Runs with PBE in VASP 6.6.1 are used to pin down the pressure at which the volume per atom of AuHg2Bi (F-43m) equals 22.622 Å³, to within 0.100 Å³. The set-up allows 0, 1.5, 3 and 6 GPa only, so any answer has to come from one of these.

At 0 GPa the calculation returns 24.686 Å³. Current result too high. Physically, pressure lowers the volume per atom. That points towards 3 GPa, which returns 23.538 Å³.

A straight line through the last two runs reaches the target at about 5.4 GPa. The nearest setting available is 6 GPa, which gives 22.672 Å³. That is near enough to 22.622 Å³. Search finished after three runs.

The runs above are tabulated here in the sequence they were done.

```
pressure (GPa)  volume per atom (Å³)
0                             24.686
3                             23.538
6                             22.672
```